# Matching a desired band gap within a set of crystals of space group Pm

The question here is which of 10 crystals of space group Pm has a band gap of 1.1 eV, within 0.1 eV. The band gap is calculated one candidate at a time with HSE06+D3(BJ) in VASP 6.6.1. The crystal structures used here had been relaxed beforehand with PBE+D3(BJ).

Known values of the mean atomic mass for the candidates are collected in this table.

```
candidate      mean atomic mass (u)
Ga3InSe4                       80.0
Sb4Se3S3                       82.0
GaInSeS                        73.9
Bi2SbAsTe3Se3                 123.4
GaIn3Se4                       91.3
In4Se3S                        91.0
BiSb3Te6                      134.0
AlGaIn2Se2S2                   68.6
Al3B5N8                        15.4
Bi2Sb2Te2Se3S                 118.6
```

Earlier results for crystals of space group Pm show that those with a higher mean atomic mass mostly have a smaller band gap. This guides the choice of the next candidate.

For Bi2SbAsTe3Se3, the first crystal calculated, the result is 0.2 eV. To bring the value up, we go to a lower mean atomic mass. The candidate Ga3InSe4, at 80.0 u, gives 1.4 eV. From a linear estimate through the last two results, the target lies near a mean atomic mass of 90.8 u. The closest remaining candidate is In4Se3S, at 91.0 u, which gives 1.2 eV. This crystal therefore meets the requirement, which completes the search.